Task: find the pressure at which the lattice parameter a of YNbO4 (P-4m2) reaches 3.525 Å, within 0.003 Å. Calculations with PBEsol in ABINIT answer this. At 0, 3, 6 and 12 GPa a run is possible, and at no other setting.

Run one: 12 GPa, giving 3.500 Å. Current value: too low. It is known that pressure usually shortens the lattice parameters. Accordingly, 6 GPa comes next and gives 3.526 Å. That is within the tolerance of the target, so the search ends.